The question addressed by these PET-MAD-S 1.6 calculations in UPET 0.3.1 is at which pressure the mean nearest-neighbour distance of CoW2B2 (Immm) equals 2.095 Å, within a tolerance of 0.001 Å. Only the settings 0, 2, 4 and 6 GPa were available for the runs.

The search begins at 0 GPa, with a result of 2.104 Å. At this point the result is too high. It is known that pressure usually brings the atoms closer together. This points the search toward 2 GPa, where the value is 2.099 Å. According to a straight line through the previous two runs, the target lies at about 3.6 GPa. At 4 GPa, the setting closest to this, the calculation gives 2.095 Å. Since this falls within the tolerance, the search is finished.